For Co4B3 (C2/c), the aim is a lattice parameter c of 7.5146 Å within 0.0100 Å, reached by varying the pressure. The runs use CHGNet 0.3.0 in the chgnet package. Calculations are available only at the settings 0, 2.5, 5, 7.5 and 10 GPa.

The first run, at 0 GPa, gives 7.7217 Å. It is known that pressure usually shortens the lattice parameters. As the result so far is too high, the search moves to 2.5 GPa, where the value is 7.6931 Å.

Continuing in the same direction, the next run at 7.5 GPa gives 7.5168 Å. The result therefore matches the target of 7.5146 Å within the tolerance, and no further runs are needed.